Using GPAW 26.7.0 with PBEsol, the band gap is calculated for one of 12 crystals that contain potassium after another, until one comes within 0.100 eV of 1.565 eV.

From earlier calculations, the candidates have the following values of formation energy.

```
candidate    structure  formation energy (eV/atom)
KMnAgS2          I-4m2                      -0.594
K4HI3           P4/mmm                      -1.229
KNaAl2Ge2         P4mm                      -0.189
KF           rock salt                      -2.712
KMgSb           P4/nmm                      -0.596
Rb2KAsCl3F3       Fmm2                      -2.007
KInH2S2             Pm                      -0.453
K2CuAsCl6        Fm-3m                      -1.207
K3Na3Li6As4         Cm                      -0.433
Cs3KPb2O6           Pm                      -1.271
CsK3Pd2Cl8        Fmmm                      -1.435
K2TaBr6          Fm-3m                      -1.413
```

Among crystals that contain potassium, a higher formation energy has mostly gone with a smaller band gap in earlier results. That is a useful guide for picking the next candidate. Starting with KF, the calculation gives 6.151 eV. That is above the target. Next comes KMgSb, with a higher formation energy of -0.596 eV/atom, and it gives 1.324 eV. That is too low, so the next candidate has a lower formation energy: K2CuAsCl6, with -1.207 eV/atom. It gives 0.398 eV. Against the rule of thumb, K2CuAsCl6 ends up further from the target. Clearly the formation energy is not the only thing that matters here, so the search continues. To bring the value up, a crystal with a lower formation energy is needed. CsK3Pd2Cl8, with a formation energy of -1.435 eV/atom, gives 1.577 eV. The result falls within the tolerance, so this crystal is the answer and no more candidates need checking.